The aim is to identify, among 10 crystals that contain oxygen, a crystal whose minimum direct gap is 7.1 eV to within 0.1 eV. Candidates are calculated one after another with r2SCAN+D3(BJ) using the unnamed plane-wave code. The crystal structures were relaxed beforehand with r2SCAN. For every candidate, the mean atomic mass is available in advance, as shown here.

```
candidate,structure,mean atomic mass (u)
LiTaO3,R3c,47.2
K2BiSbO4,C2,59.1
Na2BiSbO4,C2,55.1
SrTiO3,I4/mcm,36.7
Cs2BiSbO4,C2,82.6
ScZnGaO4,R3m,34.9
Al2O3,R-3c,20.4
Ag2BiSbO4,C2,76.3
InGaZnO4,R3m,44.8
ZnAlGaO4,R3m,32.3
```

For crystals that contain oxygen, earlier results indicate that mean atomic mass and minimum direct gap mostly move in opposite directions. Candidates with a higher mean atomic mass are therefore expected to have a smaller minimum direct gap. Na2BiSbO4 is taken first. Its minimum direct gap comes out as 1.5 eV. Too low, so the search moves to a lower mean atomic mass. Al2O3, with 20.4 u, gives 7.1 eV. The search therefore ends with this crystal, having required two runs in total.